# Locating a target mean nearest-neighbour distance for NaMgSb (P4/nmm) by varying the share of Na replaced by K

Calculations with VASP, using PBEsol, are employed to determine the share of Na replaced by K at which the mean nearest-neighbour distance of NaMgSb (P4/nmm) equals 3.1376 Å to within 0.0080 Å. Calculations are, however, available only at 0, 25, 75 and 100 %, so the answer must be drawn from these settings alone.

A first calculation at 75 % produces 3.1115 Å. This is too low, and a single run does not show in which direction to proceed, so a second run is made at 0 %. It gives 2.9808 Å. A linear estimate from the last two points places the target near 90 %, so the next run is at 100 %, the closest setting available. It gives 3.1411 Å. With 3.1411 Å at 100 %, the target of 3.1376 Å is met, after three runs.